## Pressure required for a given band gap of GaInCu2S4 (I-42m)

Calculations with HSE06, carried out in VASP, are used to find the pressure that brings the band gap of GaInCu2S4 (I-42m) to 1.561 eV, within 0.010 eV. Runs exist for 0, 1.5, 3, 4.5 and 6 GPa only.

Starting at 3 GPa yields 1.622 eV.

The result exceeds the target. To find the direction, a second run follows at 0 GPa and yields 1.470 eV.

A straight line through the last two runs reaches the target at about 1.8 GPa. The nearest available setting is 1.5 GPa, which gives 1.560 eV.

With that, the result lies within the tolerance, and the search stops after three runs.

All runs are collected in the following table, in the order carried out.

```
pressure (GPa),band gap (eV)
3,1.622
0,1.470
1.5,1.560
```